### Search among crystals that contain germanium for a target mean nearest-neighbour distance

The aim is to find, among 11 crystals that contain germanium, one with a mean nearest-neighbour distance of 2.145 Å, within 0.030 Å. Candidates are calculated one after the other with PBE in Quantum ESPRESSO. The mean atomic mass of every candidate is already known and is listed below.

```
candidate   structure  mean atomic mass (u)
Si2Ge           I-4m2                  42.9
NiRuGe2        P4/mmm                  76.3
TiGeO4         P2_1/c                  30.7
Mo5Ge3         I4/mcm                  87.2
NiPtSiGe           Pm                  88.6
SiGeSn2O8        C2/m                  38.8
ZrGe2Sn         P-4m2                  88.8
HfTiSi2Ge2       F222                  71.3
SiGeO4         I4_1md                  27.5
Si5Ge3C2        I-4m2                  38.2
SiGe3O8          P3m1                  31.2
```

Among crystals that contain germanium, a higher mean atomic mass has mostly gone with a larger mean nearest-neighbour distance in earlier results. The search uses this as a guide.

1. The search starts with ZrGe2Sn, which gives 2.687 Å.
2. Above target, so the next candidate is Si2Ge, with a lower mean atomic mass of 42.9 u. It gives 2.397 Å.
3. Too high. A crystal with a lower mean atomic mass is chosen, SiGeO4 (27.5 u), and gives 1.798 Å.
4. Linear estimate from the last two results: a mean atomic mass of about 36.4 u. The closest remaining candidate is Si5Ge3C2, at 38.2 u. Result: 2.155 Å.

The search ends with this crystal.